For W2MoSi6 (C222), we look for the biaxial strain in the (100) plane at which the maximum zone-centre phonon frequency without LO shift comes to 401.5 cm⁻¹, allowing 1.0 cm⁻¹ either way. We use PBE in GPAW 26.7.0 for each calculation. One practical point before we go on: calculations can be done only at 0, +0.8, +1.6 and +2.4 %.

For a start, we try 0 %, which gives 411.6 cm⁻¹. Here is what we know so far: the first run used the end of the range, and its value is too high. The remaining settings all lie on one side of it. Trying +1.6 % next, we get 394.4 cm⁻¹. With a straight line through the two latest results, we expect the target near +0.94 %. The nearest setting we have is +0.8 %, and there we get 401.3 cm⁻¹. We have hit the target of 401.5 cm⁻¹ closely enough, so no more runs are needed. In total the search took three runs.

To sum up, this table shows each run we made, in the same order as in the text.

\begin{tabular}{lr}
\hline
strain (\%) & max. phonon at Γ, no LO shift (cm⁻¹) \\
\hline
0 & 411.6 \\
1.6 & 394.4 \\
0.8 & 401.3 \\
\hline
\end{tabular}